Among 11 crystals of two elements, one with a density of 5.29 g/cm³, within 0.30 g/cm³, is sought. Each candidate gets a separate PBE calculation in the unnamed plane-wave code. For guidance, the mean atomic mass of each candidate is given here.

```
candidate   structure  mean atomic mass (u)
Ga5N2          P6/mmm                  53.8
B3C2             R-3m                  11.3
Sn2F            Pn-3m                  85.5
Ta2Si3           C2/m                  89.2
GaSb2          P6/mmm                 104.4
Rb2Si        P4_2/mnm                  66.3
GaSe3           Im-3m                  76.7
Cu3Te      Cu3Au type                  79.6
In3Cu           Im-3m                 102.0
CaSb3          P6/mmm                 101.3
SbP            P2_1/m                  76.4
```

Among crystals of two elements, earlier results link a higher mean atomic mass to a higher density in most cases. The search uses this. The first candidate is Ta2Si3, with a density of 9.18 g/cm³. This is too high, so the next candidate has a lower mean atomic mass: Ga5N2, at 53.8 u. It gives 4.66 g/cm³. A linear estimate gives a mean atomic mass of about 58.7 u for the target. Among those left, Rb2Si with 66.3 u is closest, and its value is 2.06 g/cm³. Against the rule of thumb, Rb2Si lands further from the target. The mean atomic mass alone does not decide the outcome, and the search continues. A higher mean atomic mass should raise the result, so Sn2F (85.5 u) follows and gives 5.30 g/cm³. The search ends here. This crystal meets the target of 5.29 g/cm³.